Using VASP with PBE, runs at several values of the pressure are made until the lattice parameter a of Ta2O5 (Pmmn) is within 0.0030 Å of 3.8338 Å. Runs are available only at the following settings: 0, 3, 6 and 12 GPa.

The search starts at 0 GPa, which gives 3.8697 Å. The value so far is too high. Since pressure usually shortens the lattice parameters, the next setting to try is 3 GPa, and it gives 3.8523 Å.

The last two runs, joined by a straight line, give an estimate of about 6.2 GPa. The next run therefore goes to 6 GPa, the nearest available setting, giving 3.8348 Å. This result is close enough to the target of 3.8338 Å, and the search stops after three runs.